Searching crystals of two elements for a given mean nearest-neighbour distance

We search 14 crystals of two elements for a mean nearest-neighbour distance of 2.4374 Å, within 0.0300 Å, calculating one candidate after another with LDA in SIESTA. Listed below is the known mean atomic mass for each of the candidates.

\begin{tabular}{lrr}
\hline
candidate & structure & mean atomic mass (u) \\
\hline
GaN & WC type & 41.9 \\
WMo2 & Fmmm & 125.2 \\
Ta2O5 & Cmmm & 63.1 \\
NiRu & R-3m & 79.9 \\
LiGa3 & Cu3Au type & 54.0 \\
SbS & NiAs type & 76.9 \\
AlNi3 & Pmmn & 50.8 \\
CoAs & NiAs type & 66.9 \\
PdS & NiAs type & 69.2 \\
MgSb2 & I4/mmm & 89.3 \\
HgSe & wurtzite & 139.8 \\
Pt3Ir & P4/mmm & 194.4 \\
GeSn & Pmna & 95.7 \\
AgW3 & Cu3Au type & 164.8 \\
\hline
\end{tabular}

We can use what is known for crystals of two elements. In earlier results, those with a higher mean atomic mass mostly had a larger mean nearest-neighbour distance, so that is how we pick. The first candidate is HgSe, and its mean nearest-neighbour distance comes out as 2.6542 Å. Since that is too high, we choose GeSn, with a lower mean atomic mass of 95.7 u, and obtain 2.5601 Å. Above the target, so a lower mean atomic mass is next: SbS with 76.9 u. Result: 2.8587 Å. The result for SbS moved away from the target, against the rule of thumb, so mean atomic mass is not all that counts. We continue. Since that is too high, we choose GaN, with a lower mean atomic mass of 41.9 u, and obtain 2.1512 Å. Drawing a line through the last two points, the target sits near a mean atomic mass of 56.1 u. LiGa3 comes closest with 54.0 u and gives 2.7979 Å. From the last two results, a straight line gives a mean atomic mass of about 47.3 u. Closest among the rest is AlNi3 at 50.8 u, which gives 2.4376 Å. That is close enough to 2.4374 Å. This crystal is the answer, and the search took six runs.